The aim of this search is to find the pressure at which the lattice parameter a of InTl2I3 (Cmmm) reaches 5.5954 Å, within 0.0100 Å. Each run is an LDA calculation in GPAW. No run can be made at settings other than 0, 1.5, 3 and 4.5 GPa.

The starting point is 1.5 GPa, and the result there is 5.6365 Å. So far the value is too high. It is known that pressure usually shortens the lattice parameters, and this points to 3 GPa as the next setting. The run there returns 5.5655 Å. No available setting meets the tolerance. The neighbouring settings 1.5 GPa and 3 GPa give results on either side of 5.5954 Å, and of the two, 3 GPa comes closest with 5.5655 Å. Interpolating linearly between them places the target near 2.4 GPa.